Among 14 crystals that contain germanium, one is sought whose minimum direct gap lies within 0.070 eV of 1.973 eV. The minimum direct gap is obtained candidate by candidate from PBE calculations in VASP.

The following table gives, for each candidate, the volume per atom as found in earlier calculations.

```
candidate    structure  volume per atom (Å³)
ZrSiGeN4            Pm                  13.5
TiGe3O8           Immm                  10.0
HfGe3O8           P2/m                  10.5
SiGe2PbO8           P3                  19.4
GeSnS2              Cm                  23.3
Ti3GeO8           C2/m                  10.5
SiGeO4            P2/c                   8.7
Si3Ge3N8          Imm2                   9.3
Si4GeSn           Imm2                  23.2
HfSi3GeSnN8         Pm                  12.9
Si7Ge             Cmm2                  22.0
Ge3Sn3N8            R3                  13.5
Si5Ge6Sn            Cm                  23.1
HfSiGePbO8          P2                  11.0
```

Within crystals that contain germanium, earlier work shows that a smaller minimum direct gap is mostly found together with a larger volume per atom, and candidates are chosen accordingly.

The first calculation, for Ge3Sn3N8, yields 0.488 eV. The result falls short of the target. The next candidate is therefore SiGeO4, whose volume per atom is smaller at 8.7 Å³, and it yields 2.911 eV. The value lies above the target, so HfSi3GeSnN8, whose volume per atom of 12.9 Å³ is larger, is calculated next, giving 1.992 eV. That result is within the tolerance, and this crystal is therefore the one sought.